## Searching films with (0001) faces for a target ionisation energy

Which of 15 films with (0001) faces has an ionisation energy of 9.441 eV, within 0.200 eV? I calculate the ionisation energy with HSEsol in VASP, one candidate at a time. Before these calculations, the structures were relaxed with PBE.

The band gap of each candidate is known from earlier calculations and is listed below.

<table>
<tr><th>candidate</th><th>crystal structure</th><th>film</th><th>band gap (eV)</th></tr>
<tr><td>Ge(0001)</td><td>P6_3/mmc</td><td>13.4 Å, H-capped</td><td>0.73</td></tr>
<tr><td>Sn3N4(0001)</td><td>P6_3/m</td><td>6.9 Å</td><td>1.16</td></tr>
<tr><td>SiO2(0001)</td><td>P3_221</td><td>5.5 Å</td><td>5.01</td></tr>
<tr><td>Ge4H(0001)</td><td>–</td><td>13 Å, H-capped, H at the surface</td><td>0.55</td></tr>
<tr><td>MgZnSn2O6(0001)</td><td>–</td><td>10 Å, Zn at the surface</td><td>4.07</td></tr>
<tr><td>Rh2S3(0001)</td><td>R-3c</td><td>7.9 Å</td><td>0.77</td></tr>
<tr><td>MgCdSn2O6(0001)</td><td>–</td><td>10 Å, Cd at the surface</td><td>3.56</td></tr>
<tr><td>GeO2(0001)</td><td>P3_121</td><td>5.8 Å</td><td>3.43</td></tr>
<tr><td>CaMgSn2O6(0001)</td><td>–</td><td>10 Å, Ca at the surface</td><td>3.82</td></tr>
<tr><td>TlMo3Te3(0001)</td><td>P6_3/m</td><td>9.2 Å</td><td>0.48</td></tr>
<tr><td>MgSnO3(0001)</td><td>–</td><td>10 Å, Mg at the surface</td><td>4.49</td></tr>
<tr><td>Al2O3(0001)</td><td>R-3c</td><td>4.4 Å</td><td>4.90</td></tr>
<tr><td>Si3N4(0001)</td><td>P6_3/m</td><td>4.4 Å</td><td>2.43</td></tr>
<tr><td>Te(0001)</td><td>P3_121</td><td>5.9 Å</td><td>0.74</td></tr>
<tr><td>Cu3AgO2(0001)</td><td>–</td><td>12 Å, O at the surface</td><td>2.02</td></tr>
</table>

Earlier results for films with (0001) faces show that those with a larger band gap mostly have a higher ionisation energy. I used this to choose among the candidates.

My first calculation is for Rh2S3(0001) and gives 5.718 eV. Since the value is below the target, I choose Al2O3(0001), whose band gap is larger at 4.90 eV. Its result is 6.808 eV. Too low, so next comes SiO2(0001) with a larger band gap of 5.01 eV, giving 9.603 eV. It matches the target of 9.441 eV, so the search ends with this crystal.